We search for the biaxial strain in the (001) plane at which the minimum direct gap of SiS2 (I-42d) reaches 3.55 eV within 0.01 eV, computing each run with r2SCAN in VASP. The setup permits runs at -4.5, -3, -1.5 and 0 %. No intermediate or further settings enter the calculation.

We begin with a run at -4.5 %. It gives 3.49 eV. With the first setting at the edge of the range and its value too low, the search has only one direction to go. It proceeds to -3 %, which gives 3.56 eV. This is close enough to the target of 3.55 eV, and the protocol ends after two runs. The runs bracket 3.55 eV, and interpolation places it at approximately -3.21 %.